This section seeks the biaxial strain in the (0001) plane at which Se (P3_121) attains a volume per atom of 23.4 Å³, to within 0.1 Å³, using PBE+D3(BJ) as implemented in the unnamed code. Calculations are available only at -3, -1.5, 0, +1.5 and +3 %, so the answer can be given only in terms of these settings.

A first calculation at 0 % gives a value of 24.5 Å³. It is established that stretching a crystal usually gives it more volume. As the value found up to this point is too high, the search continued at −1.5 %, where the calculation gave 24.0 Å³. A linear estimate based on the last two runs puts the target near −3.3 %. Since the closest setting available is −3 %, the run is made there, with a result of 23.4 Å³. This lies within the tolerance of the target, and the search therefore ends here.

All of the calculations mentioned in this section are gathered in the following table, which preserves the order in which they were made.

```json
[
  {"strain (%)": 0, "volume per atom (Å³)": 24.5},
  {"strain (%)": -1.5, "volume per atom (Å³)": 24.0},
  {"strain (%)": -3, "volume per atom (Å³)": 23.4}
]
```